### Finding the thickness of a film with (110) faces that gives ZnS (zinc blende) a wanted electron affinity

For ZnS (zinc blende), we search for the thickness of a film with (110) faces that yields an electron affinity of 3.736 eV, allowing a deviation of 0.009 eV. Each trial is a calculation with LDA in CP2K. Before these calculations, the crystal structures had been relaxed with a different method, namely r2SCAN. A run is possible at each of 5.7, 7.6, 9.5 and 11.4 Å, and these are the only settings we can use.

The first run, at 5.7 Å, gives 3.690 eV. The first run already used a setting at one end of the available range, and its value came out too low. Only settings on one side of it are therefore left to try, so the search moves on to 7.6 Å, which gives 3.736 eV. The result is close enough to the target value of 3.736 eV to fall within the tolerance, and the search is complete after two runs.